Which of the sheets that contain selenium has the interlayer binding energy we want?

In this exercise I search 11 sheets that contain selenium for an interlayer binding energy of 0.51 J/m², within 0.01 J/m², calculating one candidate at a time with PBE+D3(BJ) in GPAW. Before starting, I list the layer spacing of the candidates, which earlier calculations have already provided.

| candidate | form | layer spacing (Å) |
|---|---|---|
| BiAsTeSe2 | turned 180°, Te over Bi | 9.668 |
| ZrSeS | parallel, Se over Zr | 6.064 |
| MoTeSe | parallel, Se over a hollow | 6.627 |
| MoSe2 | parallel, Se over a hollow | 6.355 |
| WSe2 | turned 180°, Se over a hollow | 6.497 |
| GaInSe2 | turned 180°, Se over Se | 8.867 |
| GaInTeSe | turned 180°, Te over a hollow | 8.239 |
| ScSbTe2Se | parallel, Te over Te | 10.628 |
| ZrTeSe | turned 180°, Se over Te | 6.982 |
| Bi2Se3 | turned 180°, Se over Bi | 9.657 |
| ScGeSbSe4 | turned 180°, Se over Se | 13.382 |

In earlier results for sheets that contain selenium, the layer spacing and the interlayer binding energy mostly move in opposite directions: a larger layer spacing usually means a lower interlayer binding energy. I let this guide the search. My first calculation is for MoSe2, which gives 0.54 J/m². I need a lower value, so I go to a crystal with a larger layer spacing. For ZrTeSe, with 6.982 Å, I get 0.31 J/m². By a straight line through the two latest results, the target should lie at a layer spacing near 6.437 Å. The remaining crystal closest to this is WSe2 (6.497 Å). Its result is 0.51 J/m². With this result I have found the crystal I was looking for.